# Finding a target band gap among crystals of space group R3

This part of the data set asks which of 12 crystals of space group R3 has a band gap of 4.2 eV, within 0.2 eV. The band gap is calculated for one candidate at a time with HSE06 in VASP. The geometries were not relaxed with the method used for the values here, but with PBEsol. The search uses the mean atomic mass of each candidate, already known and given in this table.

| candidate | mean atomic mass (u) |
|---|---|
| Na2ZrMoO6 | 33 |
| Na2VBiO6 | 40 |
| GaFe3O6 | 33 |
| MnRu3Ge4 | 81 |
| Li2TiMoO6 | 25 |
| Al5InN6 | 28 |
| AlGaBi2O6 | 61 |
| Sn3TeSe3S2 | 87 |
| Mg2TiSnO6 | 31 |
| AlFe3O6 | 29 |
| Y2ScAlO6 | 35 |
| Os4GeSn3 | 149 |

Within crystals of space group R3, previous results show an opposite trend between the two properties: as the mean atomic mass increases, the band gap mostly decreases. The next candidate is chosen with this in mind.

First, Na2VBiO6 is calculated. Its band gap is 1.9 eV. That is below the target. The next candidate therefore has a lower mean atomic mass: Li2TiMoO6, at 25 u, which gives 4.6 eV. A linear estimate from the last two results places the target near a mean atomic mass of 27 u. The closest remaining candidate is Al5InN6, at 28 u. It gives 4.2 eV. This is the crystal that was looked for, found after three runs.